The question addressed here was at which biaxial strain in its plane the mean nearest-neighbour distance of TaS2 (single layer) would equal 2.4575 Å to within 0.0010 Å. It was answered with MS2 calculations in GPAW. The grid of settings comprised -1.5, -0.75, 0, +0.75 and +1.5 % only.

The first run, at 0 %, gave 2.4702 Å.

The result was too high. It is known that stretching a crystal usually moves its atoms apart. The search therefore moved to −0.75 %, and this run gave 2.4641 Å.

The straight line through the previous two runs crossed the target at about −1.56 %. At −1.5 %, the setting nearest to this, the value was 2.4581 Å.

The result met the target of 2.4575 Å within the tolerance, so no further runs were made.